## Selecting one of the crystals of space group P3m1 by its maximum zone-centre phonon frequency without LO shift

We search 9 crystals of space group P3m1 for a maximum zone-centre phonon frequency without LO shift of 352.37 cm⁻¹, within 8.00 cm⁻¹. Each candidate is calculated in turn with PBEsol in GPAW 26.7.0.

Known values of the mean atomic mass for all candidates:

\begin{tabular}{lr}
\hline
candidate & mean atomic mass (u) \\
\hline
Zn2PI & 72 \\
AlInSbAs & 85 \\
HgCdSe2 & 118 \\
ZnCdHgSe3 & 103 \\
GaBPN & 31 \\
ZnCdHgTe3 & 127 \\
LiGaTe2 & 83 \\
ZnCdHgS3 & 79 \\
Al2GaAs3 & 58 \\
\hline
\end{tabular}

Earlier results for crystals of space group P3m1 show that those with a higher mean atomic mass mostly have a lower maximum zone-centre phonon frequency without LO shift. This guides the choice. The first candidate is Al2GaAs3. Its maximum zone-centre phonon frequency without LO shift comes out at 369.28 cm⁻¹. The result exceeds the target. We move to Zn2PI, with a higher mean atomic mass of 72 u, and get 353.21 cm⁻¹. This crystal is the one that was looked for.